For WMoSiC (Pmm2), the biaxial strain in the (100) plane is sought at which the volume per atom equals 12.98 Å³ to within 0.01 Å³. The calculations use PBE in GPAW 26.7.0. The runs are restricted to the settings -0.5, 0, +0.5 and +1 %. Intermediate values cannot be computed.

Starting at +0.5 %, the result is 13.08 Å³. As stretching a crystal usually gives it more volume, and the present result is too high, the setting 0 % lies on the appropriate side. Its run gives 13.01 Å³. The last step did not go far enough. Continuing to -0.5 % gives 12.94 Å³. Since -0.5 % and 0 % are neighbours among the available settings and bracket the target of 12.98 Å³ without either meeting the tolerance, no suitable setting exists. The better of the pair is 0 %, which gives 13.01 Å³. A linear fit between the two results puts the crossing at about -0.21 %.

A summary of the runs, in the sequence in which they were made, is given below.

| strain (%) | volume per atom (Å³) |
|---|---|
| 0.5 | 13.08 |
| 0 | 13.01 |
| -0.5 | 12.94 |